Searching films with (11-20) faces for a given electron affinity

We look among 14 films with (11-20) faces for one whose electron affinity is 1.45 eV, to within 0.10 eV. Each candidate is calculated separately with PBE+D3(BJ) in GPAW. Before these calculations, the structures had been relaxed with PBEsol.

For every candidate, the band gap is available from earlier calculations. They are listed below.

| candidate | crystal structure | film | band gap (eV) |
|---|---|---|---|
| GaInBiSb(11-20) | R3m | 9.1 Å | 0.454 |
| NaBiS2(11-20) | R-3m | 8.0 Å | 1.830 |
| SrCaO2(11-20) | P-6m2 | 8.5 Å | 0.956 |
| Ge3Sn(11-20) | R3m | 6.3 Å, H-capped | 1.108 |
| GaInP2(11-20) | R3m | 6.0 Å | 0.535 |
| In3As2P(11-20) | P3m1 | 8.5 Å | 1.110 |
| ZnCdTeSe(11-20) | P3m1 | 8.5 Å | 1.619 |
| ZnSnBi2(11-20) | R3m | 4.6 Å | 0.375 |
| Cd2AsBr(11-20) | P3m1 | 8.3 Å | 0.387 |
| Mg3ZnS4(11-20) | P-6m2 | 10.6 Å | 2.195 |
| AlGa2BAs4(11-20) | P3m1 | 7.7 Å | 1.137 |
| Al2PN(11-20) | R3m | 8.6 Å | 0.685 |
| In2SbAs(11-20) | R3m | 8.9 Å | 0.836 |
| RbKCl2(11-20) | R-3m | 9.0 Å | 4.353 |

The choice is guided by earlier results for films with (11-20) faces, in which a larger band gap mostly meant a smaller electron affinity. The first run, for GaInP2(11-20), gives 4.71 eV. Too high, so we go to a larger band gap: RbKCl2(11-20) (4.353 eV), which gives 1.40 eV. So this is the crystal we were looking for.